Search over pressure for a chosen band gap of Li2TaNbO6 (R3)

The question here is which pressure brings the band gap of Li2TaNbO6 (R3) to 4.084 eV, within 0.004 eV. I ran PBE in VASP 6.6.1 to find it. The available runs cover 0, 2.5, 5, 7.5 and 10 GPa and nothing in between.

The first run, at 0 GPa, gives 4.118 eV. My first run used a setting at one end of the available range, and the value came out too high. That left only the settings on one side. I ran 2.5 GPa next, and it gave 4.104 eV.

The linear estimate from the last two points is 6.1 GPa. I take 5 GPa as the nearest available setting. It gives 4.085 eV. This result meets the target within the tolerance, and three runs were enough.